### Matching a target formation energy among crystals of space group F-43m that contain silicon

We search 11 crystals of space group F-43m that contain silicon for one with a formation energy of -0.44 eV/atom within 0.08 eV/atom, calculating the formation energy with SevenNet-0 in SevenNet for one candidate at a time.

For each candidate, the volume per atom is known from earlier calculations and appears in the table below.

```json
[
  {"candidate": "SnSiO4", "volume per atom (Å³)": 22.84},
  {"candidate": "Cd4SiSnO8", "volume per atom (Å³)": 13.35},
  {"candidate": "LiCoIrSi", "volume per atom (Å³)": 11.56},
  {"candidate": "VFeCoSi", "volume per atom (Å³)": 11.34},
  {"candidate": "SiGe5N8", "volume per atom (Å³)": 9.94},
  {"candidate": "SiGeO4", "volume per atom (Å³)": 19.13},
  {"candidate": "Mg4SiSnO8", "volume per atom (Å³)": 10.72},
  {"candidate": "SiCO4", "volume per atom (Å³)": 13.69},
  {"candidate": "HfSiO4", "volume per atom (Å³)": 23.32},
  {"candidate": "SiPbO4", "volume per atom (Å³)": 25.04},
  {"candidate": "BeFeCoSi", "volume per atom (Å³)": 9.73}
]
```

Among crystals of space group F-43m that contain silicon, a larger volume per atom mostly goes with a lower formation energy in earlier results. We use this trend to choose the next candidate. Starting with SiGeO4, we find a formation energy of -2.19 eV/atom. To bring the value up, we select BeFeCoSi, whose volume per atom of 9.73 Å³ is smaller, and obtain -0.52 eV/atom. The result identifies this crystal as the one sought.